I search for the share of Ni replaced by Cu that brings the lattice parameter a of LaNi5 (P6/mmm) to 5.1265 Å ± 0.0090 Å, calculating with optB86b-vdW in VASP. Available settings: 0, 40, 60, 80 and 100 %. Calculations at other settings are not possible.

The first run, at 0 %, gives 4.9592 Å.
My first run used the setting at one end of the range, and its result came out too low. That leaves only settings on one side, so I ran 40 % next, which gives 5.0563 Å.
Drawing a straight line through the last two results puts the target near 69 %. At 60 %, the nearest setting, I obtain 5.0972 Å.
From a straight line through the last two points, the target lies at roughly 74 %. I use 80 % and get 5.1227 Å.
This result lies within the tolerance of the target, and I stop after four runs.